The question here is at which biaxial strain in the (10-10) plane the volume per atom of AlN (wurtzite) reaches 10.440 Å³, within 0.007 Å³. We'll answer it with MEAM calculations in LAMMPS. The runs are limited to -0.5, 0, +0.5 and +1 %, with nothing in between.

At +0.5 %, the result is 10.485 Å³. So far the result is too high. The physics helps here: stretching a crystal usually gives it more volume. Following that, we pick 0 %, which comes out at 10.440 Å³. So we're within the tolerance, and that ends the search.